The aim is to find the pressure at which the lattice parameter a of NbAs (I4_1md) reaches 3.4848 Å, within 0.0030 Å. This is determined from PBE calculations in CP2K. The available settings are limited to 0, 2.5, 5 and 10 GPa.

The search begins at 5 GPa, which gives 3.4555 Å.

The last result is too low. Given that pressure usually shortens the lattice parameters, the search moves to 0 GPa. This setting yields 3.4830 Å.

The value falls inside the tolerance, which ends the search.